Finding the pressure at which BiSbTe3 (P3m1) reaches a target lattice parameter c

The question here is at which pressure the lattice parameter c of BiSbTe3 (P3m1) reaches 30.7227 Å, within 0.0500 Å. Calculations with r2SCAN+D3(BJ) in GPAW are used to answer it. Within this work, runs are possible at 0, 0.5, 1 and 2 GPa and at no other settings.

At 0 GPa, the first run yields 31.0387 Å.

It is known that pressure usually shortens the lattice parameters. With the present value too high, the next run therefore uses 1 GPa, which yields 30.4851 Å.

Drawing a straight line through the last two results puts the target at about 0.57 GPa, so the next run is at 0.5 GPa, the nearest setting available. It gives 30.7312 Å.

The tolerance is satisfied at this point, which concludes the search.